# A target maximum zone-centre phonon frequency without LO shift among crystals that contain indium

We search 11 crystals that contain indium for a maximum zone-centre phonon frequency without LO shift of 214.6 cm⁻¹, with a tolerance of 20.0 cm⁻¹. Candidates are calculated one by one using PET-MAD-S 1.6 in UPET.

For guidance we use the mean atomic mass, which is known for all candidates:

\begin{tabular}{lrr}
\hline
candidate & structure & mean atomic mass (u) \\
\hline
In2AsP & Pca2\_1 & 84 \\
AlGaIn2Se4 & I-42m & 80 \\
ScAl2In3N6 & C2/m & 44 \\
AlIn3As3N & P3m1 & 76 \\
MgGaInO4 & R3m & 39 \\
GaIn4As5 & I-4 & 90 \\
GaInO3 & P6\_3/mmc & 47 \\
Ga2In2AsN3 & Pmm2 & 61 \\
ScIn2BN4 & Pm & 43 \\
CaZrIn10Rh2 & Pmmm & 106 \\
InCuAu & half-Heusler & 125 \\
\hline
\end{tabular}

Within crystals that contain indium, earlier results show that the maximum zone-centre phonon frequency without LO shift is mostly lower when the mean atomic mass is higher. Candidates are chosen with this in mind.

The search begins with In2AsP, which gives 312.8 cm⁻¹. This is too high, so the next candidate has a higher mean atomic mass: GaIn4As5, with 90 u. It gives 232.6 cm⁻¹. The search ends with this crystal, which meets the target after two runs.